**Setting the minimum direct gap of MgPbS2 (P3m1) by pressure**

For MgPbS2 (P3m1), we look for the pressure that brings the minimum direct gap to 1.51 eV, to within 0.03 eV, using r2SCAN calculations in VASP. For this, the options are 0, 2, 4 and 8 GPa, with nothing outside that list.

Run one is at 0 GPa and comes out at 1.88 eV.

Run one used an extreme setting, and its value was too high. That leaves settings on one side only, and 4 GPa comes next, giving 1.53 eV.

That is within tolerance of the target, so the search stops here after two runs.